Searching crystals that contain arsenic for a target minimum direct gap

The aim is to find, among 9 crystals that contain arsenic, one with a minimum direct gap of 2.729 eV, within 0.070 eV. Candidates are calculated one by one with MS2 in GPAW 26.7.0. The volume per atom of every candidate is known from earlier calculations:

| candidate | structure | volume per atom (Å³) |
|---|---|---|
| Ga2SbAs | P-4m2 | 25.7 |
| GaAs | wurtzite | 23.0 |
| LaAlAsP | P3m1 | 28.3 |
| Al2AsP | R3m | 21.7 |
| BAs | wurtzite | 13.6 |
| AlBAs2 | P-4m2 | 18.0 |
| BeSiAs2 | I-42d | 18.9 |
| AlAs | wurtzite | 23.0 |
| NaLi2As | Heusler | 16.2 |

The choice draws on earlier results for crystals that contain arsenic: there, a larger volume per atom usually comes with a smaller minimum direct gap.

For AlBAs2, the first candidate, the minimum direct gap comes out as 1.113 eV.

Since the result lies below the target, BAs comes next, with a smaller volume per atom of 13.6 Å³. Its value is 2.712 eV.

That matches the target of 2.729 eV, so this is the crystal sought. The search ends after two runs.